# The maximum zone-centre phonon frequency without LO shift of crystals of space group P-4m2 and the search for a target value

Among 13 crystals of space group P-4m2, we search for one with a maximum zone-centre phonon frequency without LO shift of 281 cm⁻¹ within 20 cm⁻¹, calculating each candidate separately with PBEsol in VASP 6.6.1.

Earlier calculations give the following values of mean nearest-neighbour distance for the candidates.

| candidate | mean nearest-neighbour distance (Å) |
|---|---|
| B2SbP | 2.065 |
| Al5GaSb6 | 2.666 |
| Cu2PF | 2.165 |
| Pt2BrN | 2.160 |
| Na3Ag3I2O2 | 2.452 |
| In2SbN | 2.376 |
| MgCdSe2 | 2.587 |
| Al3InAs2N2 | 2.163 |
| NaCuSnN2 | 2.240 |
| CaZnO2 | 2.065 |
| ScAlAs2 | 2.513 |
| Al2GaIn3Sb6 | 2.712 |
| NbGe2Sn | 2.558 |

Among crystals of space group P-4m2, a larger mean nearest-neighbour distance has mostly come with a lower maximum zone-centre phonon frequency without LO shift in earlier results. The search used this to decide which candidate to try.

The first calculation, for CaZnO2, gives 488 cm⁻¹.

Because this is too high, we move to a larger mean nearest-neighbour distance and calculate In2SbN, whose mean nearest-neighbour distance is 2.376 Å. This gives 397 cm⁻¹.

This is too high, so a crystal with a larger mean nearest-neighbour distance is next: NbGe2Sn, whose mean nearest-neighbour distance is 2.558 Å. It gives 271 cm⁻¹.

The result matches the target of 281 cm⁻¹ within the tolerance, so this crystal is the one sought.